Objective: a maximum zone-centre vibration frequency of 779.33 cm⁻¹ ± 4.00 cm⁻¹ for Ba3HfTi2O9 (P-3m1), reached by adjusting the share of Ba replaced by Sr. Method: PBE, run in VASP. Calculations are restricted to the settings 0, 33.3, 66.7 and 100 %.

The first run, at 0 %, gives 750.73 cm⁻¹.

Setting 33.3 % was chosen next. The first run, at the end of the available range, had given a value below the target, which leaves only settings on one side. The run with 33.3 % gives 779.22 cm⁻¹.

This is within tolerance of the target, and the search ends.